## Finding a crystal with a specified mean nearest-neighbour distance among crystals that contain sulfur

The search is for a crystal among 13 crystals that contain sulfur whose mean nearest-neighbour distance is 2.235 Å within 0.020 Å. Calculations with vdW-DF-cx in SIESTA are done for one candidate at a time.

The following table lists the mean atomic mass of the candidates, which is known beforehand.

```
candidate,mean atomic mass (u)
GaCuS2 (R-3m),49.3
Mg3Zn2Cd3S8 (C2/m),49.8
HfPtS4 (P2/m),83.6
MgCuSeS (P3m1),49.7
Be3HgTe2S2 (R3m),68.4
Nb3MoS8 (P-6m2),52.6
Hf4Te3Se3S2 (P3m1),116.5
HgSnS2 (P4mm),95.9
W2Se3S (P3m1),106.1
Pb8SeS7 (P2/m),122.6
Zn3Cd3Te2Se2S2 (Pm),84.2
CdZnS2 (P-4m2),60.5
WSeS (P-6m2),98.3
```

For crystals that contain sulfur, earlier results show that a higher mean atomic mass mostly goes with a larger mean nearest-neighbour distance. This was used to guide the choice. The search begins with Mg3Zn2Cd3S8. Its mean nearest-neighbour distance comes out as 2.603 Å. Too high a value is obtained, so the search moves to a lower mean atomic mass. GaCuS2, at 49.3 u, gives 2.231 Å. This crystal meets the tolerance and is the one that was looked for.